**Searching crystals of four elements for a target Young's modulus**

Among 10 crystals of four elements, which one comes to a Young's modulus of 64 GPa, within 6 GPa? To find out, MACE-MPA-0 calculations are run in MACE, one crystal at a time. From previous calculations, the volumes per atom of the candidates are:

```
candidate          volume per atom (Å³)
Mg8Te3Se2S3 (Pm)                  28.22
V2Ni6Si3Ge (P3m1)                 11.75
ScNb2AlO8 (Cm)                    13.30
K2TaBiO6 (P4/mmm)                 14.29
Sr2ZrPbO6 (Fm-3m)                 15.20
AlIn5As2P4 (P3m1)                 26.53
CaBe6CdS8 (P-42m)                 17.66
GaIn2As2P (P3m1)                  26.72
Lu4Al3GaO12 (R3)                  11.30
ZrMoCN (R3m)                      11.33
```

Earlier results for crystals of four elements show that those with a larger volume per atom mostly have a lower Young's modulus. This guides the choice of the next candidate.

Candidate 1 is K2TaBiO6. The calculation gives 194 GPa. The result is too high. We move to a crystal with a larger volume per atom, AlIn5As2P4 (26.53 Å³), which gives 71 GPa. From the last two results, a straight line meets the target at a volume per atom of roughly 27.23 Å³. Among those left, GaIn2As2P is nearest with 26.72 Å³, and its result is 65 GPa. Since this lies within the tolerance, the search ends with this crystal.